The question is which of 8 films that contain tellurium has an ionisation energy of 4.4 eV, within 0.1 eV. I calculated candidates one at a time using rev-vdW-DF2 in CP2K 2026.2. All structures come from an earlier relaxation with PBEsol. From earlier calculations I have the band gap for every candidate:

```json
[
  {"candidate": "LiBiTeSe(100)", "crystal structure": "Pmn2_1", "film": "4.4 Å", "band gap (eV)": 1.25},
  {"candidate": "Ge4SnTe5(010)", "crystal structure": "Cm", "film": "4.2 Å", "band gap (eV)": 0.42},
  {"candidate": "Cd5TeSe2S2(100)", "crystal structure": "Imm2", "film": "6.4 Å", "band gap (eV)": 1.58},
  {"candidate": "GeSnSb2Te3Se2(010)", "crystal structure": "Cm", "film": "11.8 Å", "band gap (eV)": 0.59},
  {"candidate": "Cu2GeTe3(100)", "crystal structure": "Imm2", "film": "4.3 Å", "band gap (eV)": 0.47},
  {"candidate": "CdHgTeSe(11-20)", "crystal structure": "R3m", "film": "8.9 Å", "band gap (eV)": 0.78},
  {"candidate": "BaAl2Te4(100)", "crystal structure": "I422", "film": "8.5 Å", "band gap (eV)": 1.99},
  {"candidate": "GeSnTe2(010)", "crystal structure": "Cm", "film": "4.3 Å", "band gap (eV)": 0.51}
]
```

For films that contain tellurium, earlier results point to a pattern: a larger band gap usually comes with a higher ionisation energy. That is what I went by here.

For GeSnSb2Te3Se2(010), the first one I calculated, the ionisation energy is 4.7 eV. Too high. I moved to Ge4SnTe5(010), whose band gap is smaller at 0.42 eV, and got 4.4 eV. This is the crystal I was looking for, so the search ends here.